For V2ZnO6 (C2/m), we search for the pressure that brings the lattice parameter b to 3.4958 Å, within 0.0006 Å. Each run uses r2SCAN in VASP. The available runs use 0, 2, 4, 6 and 8 GPa, and nothing lies in between.

Starting at 6 GPa, we find 3.4821 Å. At this point the value is too low. The next run uses 4 GPa, because pressure usually shortens the lattice parameters, and it gives 3.4885 Å.

From a straight line through the last two points, the target lies at about 1.7 GPa. The nearest setting, 2 GPa, gives 3.4939 Å. The last step goes the right way but not far enough, so we move on to 0 GPa. It gives 3.4955 Å. With 3.4955 Å at 0 GPa, the result lies close enough to 3.4958 Å, and the search ends after four runs.